**Identification of a crystal with a specified minimum optical phonon frequency among crystals that contain silver**

The minimum optical phonon frequency of 14 crystals that contain silver is computed candidate by candidate at the LDA level in GPAW until a value of 124.40 cm⁻¹ within 4.00 cm⁻¹ is obtained. For each candidate, the volume per atom obtained in earlier calculations is summarised in the table below.

```
candidate	structure	volume per atom (Å³)
LiAgS	half-Heusler	16.6
ScGaAg2	Heusler	16.5
NaAg2	cubic Laves	19.2
LiAg	I4_1/amd	14.8
AlAg	I4_1/amd	15.8
Zr2Ag	I4/mmm	19.9
CuAgSn	I4/mmm	17.2
MgAgPdSn	F-43m	16.9
HfInAg2	Heusler	17.9
NiAg	WC type	13.1
Cd2AgSn	F-43m	20.5
Ag2Sn	antifluorite	21.0
YInAg2S4	I-4	23.8
Ni2AgSn	Heusler	13.6
```

Earlier results for crystals that contain silver show that a larger volume per atom mostly goes with a lower minimum optical phonon frequency, and this trend is used to guide the choice of candidates. The search begins with LiAgS, for which a minimum optical phonon frequency of 162.91 cm⁻¹ is calculated. The result lies above the target, and the next candidate is therefore Zr2Ag, whose volume per atom is larger at 19.9 Å³. A value of 122.30 cm⁻¹ is obtained. With this value, the target of 124.40 cm⁻¹ is reached, and this crystal was taken as the answer after two runs.